## The density of crystals of space group P-3m1 that contain ruthenium: looking for a match

The task is to find, among 12 crystals of space group P-3m1 that contain ruthenium, a crystal with a density of 10.9 g/cm³ give or take 0.3 g/cm³. We work through the candidates one by one, using MACE-MPA-0 in MACE. The mean atomic mass of the candidates is already available and is listed here.

| candidate | mean atomic mass (u) |
|---|---|
| ZrHfRuN3 | 68.80 |
| Ba3Ru2SnO9 | 58.46 |
| RuMo | 98.51 |
| Sr3Ti2RuO9 | 40.24 |
| NiRuBi2 | 144.43 |
| Hf4Ru2BN | 117.61 |
| NiRu2 | 86.94 |
| CoRu5 | 94.05 |
| RhRu | 101.99 |
| Ba3CaRu2S9 | 62.85 |
| Ba3ZrRu2O9 | 56.62 |
| Ba3CaRu2O9 | 53.21 |

When choosing among crystals of space group P-3m1 that contain ruthenium, it helps that a higher mean atomic mass has mostly gone with a higher density in earlier results for such crystals. We let this guide the search.

The search opens with Ba3CaRu2S9, whose calculated density is 4.3 g/cm³.

The result is below the target. We therefore move to a higher mean atomic mass and try Hf4Ru2BN (117.61 u), which gives 12.7 g/cm³.

From a straight line through the previous two results, the target should sit at a mean atomic mass near 105.88 u. The best match left is RhRu, whose mean atomic mass is 101.99 u, and it gives 12.1 g/cm³.

Drawing a straight line through the last two results, we expect the target near a mean atomic mass of 70.75 u. The closest remaining candidate is ZrHfRuN3, at 68.80 u, which gives 10.0 g/cm³.

Joining the last two results with a straight line points to a mean atomic mass of about 83.02 u. Among the remaining crystals, NiRu2 is closest with 86.94 u. It yields 11.0 g/cm³.

With that, this crystal meets the target of 10.9 g/cm³, and no further candidates need checking.